# Finding the share of Nb replaced by W that gives NbC (rock salt) a chosen density of states near the Fermi level

We want to find the share of Nb replaced by W at which NbC (rock salt) has a density of states near the Fermi level of 0.419 states/eV per atom, within 0.007 states/eV per atom. To find it, we use calculations with PBEsol, carried out in Quantum ESPRESSO 7.5. Calculations are available only at the following settings: 0, 37.5, 50, 87.5 and 100 %.

We start at 0 % and obtain 0.354 states/eV per atom. Since the first run already sat at one end of the range of settings and its value was too low, the remaining candidates all lie on one side of it. Of these, 37.5 % comes next, and it gives 0.402 states/eV per atom.

A linear estimate from the last two runs puts the target at about 51 %. The nearest setting we can use is 50 %, and it gives 0.420 states/eV per atom. The result lies within the tolerance, so no further runs are needed.